Screening crystals that contain phosphorus by their shear modulus

This section shows how to search a set of 12 crystals that contain phosphorus for a shear modulus of 52 GPa, within 2 GPa. The shear modulus of each candidate is calculated in turn with PET-OMAD-S+D3(BJ) in UPET 0.3.1. The following table gives the volume per atom for every candidate. These values were obtained in earlier calculations.

```
candidate     structure  volume per atom (Å³)
Sr2Ca2AsPBr2     I4/mmm                26.502
Al5In3As4P4          P1                22.741
AsP                 R3m                17.338
Al4Ga2AsP5           Cm                20.192
Al3AsP2            Imm2                20.675
AlInBiP              Pm                27.235
In6Sb2AsP3         P31m                27.799
In2SbP             P3m1                28.772
In6SbAs3P2         P31m                27.272
AlIn3P4            Pmm2                23.379
SrCaPBr          P4/mmm                26.029
AlB3P4            P-43m                13.380
```

To choose among the candidates, we can draw on earlier results for crystals that contain phosphorus. In these, crystals with a larger volume per atom mostly have a lower shear modulus.

A first calculation is made for In2SbP. The result is 20 GPa. Since the value is too low, the next candidate should have a smaller volume per atom. We take Al4Ga2AsP5 (20.192 Å³) and find 42 GPa. The last two results define a straight line, which reaches the target at a volume per atom of approximately 16.292 Å³. The remaining candidate nearest to this is AsP, with 17.338 Å³, and it gives 58 GPa. At this point the search has no crystal to propose. With 52 GPa as the goal, the results so far and the rule we followed indicate a volume per atom between 17.338 Å³ and 20.192 Å³ for the wanted crystal. None of the remaining candidates has a value in that range. For reference, the closest result was that of AsP, at 58 GPa.